The task is to find which of 14 crystals that contain barium has an elastic constant C33 of 60.57 GPa, within 3.00 GPa. The elastic constant C33 is calculated for one candidate at a time with PET-OMAD-S in UPET 0.3.1. We start from the mean nearest-neighbour distance of the candidates, taken from earlier calculations and collected in the table below.

```
candidate    structure  mean nearest-neighbour distance (Å)
Ba2ZrTiSe6       P-3m1                               2.7533
BaF2             P-62m                               2.6471
Ba2HgH6         I4/mmm                               2.2292
BaCu2AsP          P4mm                               2.4919
BaIn2           P4/nmm                               3.2333
BaMgGa3          I-4m2                               2.8135
BaW2O6           P-31m                               2.0489
Ba2ScVN4          P4mm                               2.1352
BaMg2Sb2         P-3m1                               3.0043
BaRh2P2         I4/mmm                               2.5356
Ba3Zr2Te3S4       I4mm                               2.7560
BaSrAlGa3         P3m1                               2.8524
Ba2PI             R-3m                               3.2890
Ba3In2Cl2O5     I4/mmm                               2.4350
```

In earlier results for crystals that contain barium, the elastic constant C33 has mostly been lower where the mean nearest-neighbour distance is larger, so the mean nearest-neighbour distance serves as a guide for picking candidates.

The search begins with BaRh2P2, whose elastic constant C33 is 118.36 GPa. Too high, so we choose a larger mean nearest-neighbour distance. The next candidate is BaIn2 (3.2333 Å), which gives 45.88 GPa. A straight line through the last two results puts the target at a mean nearest-neighbour distance of about 3.0919 Å. Of the candidates left, BaMg2Sb2 comes nearest (3.0043 Å), and it gives 61.92 GPa. This crystal therefore meets the target of 60.57 GPa, and the search is complete after three runs.